Finding the biaxial strain in the (001) plane at which Zn3HgS4 (P-4m2) reaches a target density

The density of Zn3HgS4 (P-4m2) is to reach 5.25 g/cm³, within 0.01 g/cm³, by a suitable choice of biaxial strain in the (001) plane. Calculations with PBEsol in the unnamed code find it. Only the settings -2.4, -1.2, 0, +1.2 and +2.4 % can be used for runs.

Start at 0 %: the result is 5.29 g/cm³.

The value is too high. We know that stretching a crystal usually lowers its density, so +2.4 % is the setting to try, and it yields 5.21 g/cm³.

By a straight line through the last two runs, the target lies at about +1.2 %. Running +1.2 %, the closest available, yields 5.25 g/cm³.

This lies within the tolerance, so the search ends after three runs.